### Finding the pressure that gives Al3B5N8 (Amm2) a chosen volume per atom

The task is to find the pressure at which Al3B5N8 (Amm2) has a volume per atom of 10.0 Å³, within 0.1 Å³. The calculations are carried out with rev-vdW-DF2 in Quantum ESPRESSO. Calculations can only be run at the following settings: 0, 2, 4 and 6 GPa.

At 2 GPa, the first calculation gives 10.3 Å³. The value so far is too high. Since pressure lowers the volume per atom, the next setting should be 4 GPa, which gives 9.9 Å³. That is within the tolerance, so the search finishes after two runs. An interpolation between the runs suggests that the value would be exactly 10.0 Å³ at roughly 3.50 GPa.